Reaching a chosen mean nearest-neighbour distance in MgZn5O6 (P31m) by adjusting the biaxial strain in the (10-10) plane

Using VASP at the PBE level, we search for the biaxial strain in the (10-10) plane that brings the mean nearest-neighbour distance of MgZn5O6 (P31m) to 2.0093 Å within 0.0009 Å. The accessible settings are limited to -1, 0, +1 and +2 %.

At 0 %, the initial calculation yields 1.9963 Å. At this stage the result is too low. It is known that stretching a crystal usually moves its atoms apart. The search therefore moves to +2 %, which yields 2.0089 Å. This value is within the tolerance, and the search stops here after two runs.